## Crystals of four elements selected by transverse speed of sound

This section identifies which of 11 crystals of four elements has a transverse speed of sound of 2.49 km/s, within 0.10 km/s. The transverse speed of sound is calculated for one candidate at a time with SevenNet-l3i5 in SevenNet 0.13.0.

The volume per atom of every candidate is known from earlier calculations and is given in the following table.

```
candidate    structure  volume per atom (Å³)
Cs4NbAlBr12       R-3m                40.239
CoNi2Sn2S2        C2/m                16.449
ZrTi2NbSi8          Cm                15.131
MgPbTeSe           R3m                28.374
Ta2MoCN2          Amm2                11.499
HfVCN           P4/mmm                10.853
ZnCdHgTe3         Imm2                34.175
AlGa2InSb4          Cm                31.422
Mg2ZnCdO4       P4/mmm                11.050
Zn2Ge2AsP3          C2                21.229
NbMnInCo         F-43m                14.759
```

For crystals of four elements, previous results show a lower transverse speed of sound in most cases where the volume per atom is larger. This relation directs the search.

The search begins with NbMnInCo, whose transverse speed of sound comes out as 1.71 km/s. This is too low, so a crystal with a smaller volume per atom is taken next: HfVCN, whose volume per atom is 10.853 Å³. It gives 3.98 km/s. This is too high, so a crystal with a larger volume per atom is taken next: Ta2MoCN2, whose volume per atom is 11.499 Å³. It gives 2.48 km/s. The result matches the target of 2.49 km/s within the tolerance, so this is the crystal that was looked for.